### Finding the biaxial strain in the (100) plane that gives Mg3HgO4 (Cmmm) its wanted density

The aim is to find the biaxial strain in the (100) plane at which Mg3HgO4 (Cmmm) attains a density of 6.22 g/cm³, to within 0.01 g/cm³. Calculations with PBE in CP2K provide the answer. Only the settings -2.25, -1.5, -0.75 and 0 % enter the calculations, so the answer must come from among them.

At −2.25 %, the first calculation yields 6.36 g/cm³.

The search now has a value that is too high. Because stretching a crystal usually lowers its density, it turns to −0.75 %, and this run produces 6.24 g/cm³.

Still short of the target after a step in the right direction, the search proceeds to 0 % and finds 6.18 g/cm³.

The target of 6.22 g/cm³ falls between the results for −0.75 % and 0 %, and no setting lies between these two. Neither result is within the tolerance. The best available choice is −0.75 %, with 6.24 g/cm³, while a straight line between the two results reaches the target at about −0.50 %.